Matching a target formation energy within a set of crystals that contain cadmium

Goal: a formation energy of −1.2027 eV/atom, within 0.0700 eV/atom. Candidates: 12 crystals that contain cadmium. Method: MACE-MPA-0 in MACE 0.3.16, one candidate per run.

From earlier calculations, the mean nearest-neighbour distance of each candidate is known:

```
candidate            mean nearest-neighbour distance (Å)
Mg2CdSnO4 (P4mm)                                   2.084
Cd7Pb (P4/mmm)                                     3.183
ZnCdSb2O7 (Imma)                                   2.040
CdCoTe2 (P-4m2)                                    2.630
ZnCdGe4O10 (Amm2)                                  1.880
Mg2Zn2CdSe5 (R3m)                                  2.544
ZnCdCu2O4 (Pm)                                     2.001
ZnCd3O4 (Pmmm)                                     2.281
SrCd2As2 (P-3m1)                                   2.850
AlCd2Cu (Pm)                                       2.640
Cd2AsI (R-3m)                                      2.928
Zn2Cd4Se3S3 (P-3m1)                                2.734
```

Earlier results for crystals that contain cadmium show that a larger mean nearest-neighbour distance mostly goes with a higher formation energy. This guides the choice.

We start with Cd7Pb. The result is 0.0294 eV/atom. The result is above the target. Next: a crystal with a smaller mean nearest-neighbour distance, namely ZnCd3O4 (2.281 Å). Result: −1.1846 eV/atom. So this is the crystal we were looking for.